Here we search for the strain along [100] under uniaxial stress that gives HfGeSn2N4 (Cm) a density of 7.096 g/cm³, within 0.004 g/cm³. Each run is a calculation with PET-OMat-S in UPET 0.3.1. The available settings are 0, +0.75, +1.5 and +2.25 %, and runs can only be done at these values.

For a start, we try 0 %, which gives 7.121 g/cm³.

The value so far is too high. Since stretching a crystal usually lowers its density, the next run uses +1.5 %, and it gives 7.064 g/cm³.

If we draw a straight line through the last two results, it hits the target at about +0.66 %. We run the nearest available setting, +0.75 %, and get 7.093 g/cm³.

That is close enough to the target of 7.096 g/cm³, so the search stops here after three runs.